### SiSn (R-3m): finding the share of Sn replaced by Al that gives a chosen lattice parameter a

At what share of Sn replaced by Al does the lattice parameter a of SiSn (R-3m) reach 4.148 Å, within 0.008 Å? Calculations with PBEsol in VASP answer this question. The settings open to calculation are 0, 7.14, 12.5 and 25 %.

We begin at 0 %. The result is 4.174 Å.

The opening run sat at one end of the range of settings. Its value is too high. This leaves only the settings on one side. The search continues with 7.14 %, which yields 4.133 Å.

Between the neighbouring settings 0 % and 7.14 %, the result passes the target of 4.148 Å. Neither setting comes within the tolerance. The closest value belongs to 7.14 % and is 4.133 Å. An estimate by straight-line interpolation gives about 4.5 % for the target.